## Determination of the share of Ag replaced by Cu that yields a target shear modulus in AgBr (zinc blende)

For AgBr (zinc blende), the share of Ag replaced by Cu is sought that yields a shear modulus of 8.0 GPa, with a tolerance of 0.4 GPa. Answers are obtained from PBEsol calculations carried out with VASP. In the present work, only the settings 0, 25, 50, 75 and 100 % were accessible to calculation.

The first run, at 0 %, gives 4.0 GPa.

A result that is too low at the outermost setting leaves only one direction open. The subsequent run therefore used 25 %, for which the value was 5.4 GPa.

A straight line through the last two runs reaches the target at approximately 71 %. The nearest available setting, 75 %, gives 7.8 GPa.

The value thus meets the target of 8.0 GPa within the stated tolerance, and the search ends here after three runs.